Let's find the biaxial strain in the (11-20) plane at which the volume per atom of HfMo2N3 (P6_3/mmc) hits 10.98 Å³, within 0.02 Å³. We use VASP with r2SCAN for each run. The settings we can run are 0, +1, +2 and +3 %, and those are the only ones available to us.

At 0 %, our first calculation comes out at 10.57 Å³.

The result is too low. It helps to recall that stretching a crystal usually gives it more volume. Following that, we try +2 %, which gives 10.84 Å³.

Putting a straight line through the last two results puts the target at roughly +3.0 %. The closest setting is +3 %, and there we get 10.99 Å³.

This is close enough to 10.98 Å³, and we can stop after three runs.